The aim is a band gap of 3.67 eV for Sc2AlInO6 (R3), with a tolerance of 0.03 eV. The required biaxial strain in the (0001) plane is located by a series of LDA calculations in SIESTA. The crystal structures had previously been relaxed with r2SCAN. The settings considered here are restricted to -2, -1, 0, +1 and +2 %.

Starting at -2 %, the calculation gives 4.10 eV. Since the result at the outermost setting already exceeded the target, only settings on one side were left. The calculation was then repeated with -1 %, which gave 3.98 eV. From a straight line through the two most recent results, the target is expected at about +1.6 %. The run is made at +2 %, the nearest available setting, and gives 3.50 eV. A straight line through the last two runs reaches the target at about +0.9 %. The nearest available setting, +1 %, gives 3.68 eV. The target is thus reached within the tolerance, and the search was completed after four runs.